Among crystals that contain tin, a crystal with the right Debye temperature

One of 11 crystals that contain tin is wanted with a Debye temperature of 576.6 K, within 10.0 K. Candidates are calculated one at a time with PBEsol, using VASP 6.6.1.

What earlier calculations tell us about the volume per atom of the candidates is summarised in this table.

\begin{tabular}{lr}
\hline
candidate & volume per atom (Å³) \\
\hline
SiGe2SnO8 (C2/m) & 9.6 \\
Sn4TeSe3 (Cmmm) & 27.5 \\
ScAuSn (half-Heusler) & 22.1 \\
Be2SiSnSb2As2 (P1) & 23.0 \\
In2CdSnP4 (I-42m) & 25.2 \\
SnN (rock salt) & 14.1 \\
SnPb4Se5 (I4/mmm) & 28.0 \\
Ba2TiSnO6 (P4/mmm) & 13.4 \\
GeSnO4 (Pmmm) & 10.9 \\
TaIrSn (half-Heusler) & 19.5 \\
Ba2TaSnO6 (Fm-3m) & 14.9 \\
\hline
\end{tabular}

Past results for crystals that contain tin suggest that a larger volume per atom mostly comes with a lower Debye temperature. The search leans on that tendency when picking candidates.

The calculation begins with Sn4TeSe3 and returns 236.7 K.

Since the value is below the target, the search moves to a crystal with a smaller volume per atom, namely SnN (14.1 Å³), which gives 341.5 K.

The result falls short, which calls for a crystal with a smaller volume per atom. The choice falls on SiGe2SnO8, at 9.6 Å³, and the calculation gives 727.5 K.

On a linear estimate from the last two results, the target lies at a volume per atom near 11.4 Å³. GeSnO4, with 10.9 Å³, is the closest of the remaining crystals and gives 583.0 K.

The result sits close enough to the target to settle the matter, and the search ends with this crystal after four runs.